The aim is to find the biaxial strain in the (110) plane at which the volume per atom of Rb2CaH4 (I4/mmm) equals 20.704 Å³ to within 0.060 Å³. I use r2SCAN calculations carried out with VASP 6.6.1. I could only run calculations at -3, -2, -1 and 0 %, so the answer is restricted to these settings.

I begin at 0 %, where I find 21.226 Å³. At this point my result was too high. It is known that stretching a crystal usually gives it more volume, so the next setting I chose was -1 %, and it yielded 20.905 Å³. A straight line through the last two runs reaches the target at about -1.6 %. The nearest available setting is -2 %, which gives 20.589 Å³. I could not find a setting that reaches 20.704 Å³ within the tolerance. The neighbouring settings -2 % and -1 % bracket the target, yet both miss it. I report -2 % as the closest, at 20.589 Å³, and a straight line between the two results crosses the target at roughly -1.6 %.